## Finding the biaxial strain in the (001) plane at which ScN (rock salt) reaches a target density

To determine at which biaxial strain in the (001) plane the density of ScN (rock salt) comes to 4.320 g/cm³ (within 0.007 g/cm³), we performed a series of WC calculations with SIESTA 5.4.2. Runs can be carried out only at 0, +0.75, +1.5 and +2.25 %, with no intermediate settings.

The search starts at 0 % with a result of 4.368 g/cm³. With the current value too high, the choice of the next setting follows from the fact that stretching a crystal usually lowers its density. Accordingly, +1.5 % is calculated next and yields 4.271 g/cm³.

According to a linear estimate from the last two runs, the target is reached at about +0.74 %. At +0.75 %, the closest available setting, we find 4.320 g/cm³. Since this is within the tolerance, the search is complete after three runs.

Each of the runs mentioned above appears in the table below, which preserves the order of execution.

```
strain (%)  density (g/cm³)
0                     4.368
1.5                   4.271
0.75                  4.320
```